### CsBr (CsCl type): the pressure that gives a wanted heat capacity at 300 K

Using Quantum ESPRESSO and PBEsol, we sought the pressure at which the heat capacity at 300 K of CsBr (CsCl type) comes to 25.8 J/(K·mol of atoms), with a tolerance of 0.1 J/(K·mol of atoms). The possible settings are 0, 2, 4 and 8 GPa, and no others.

Starting at 0 GPa, we obtain 27.2 J/(K·mol of atoms).

With the first run at an extreme setting and its value too high, the search can only continue to one side. 2 GPa gives 25.9 J/(K·mol of atoms). That is within tolerance, so no further run is needed. The search took two runs.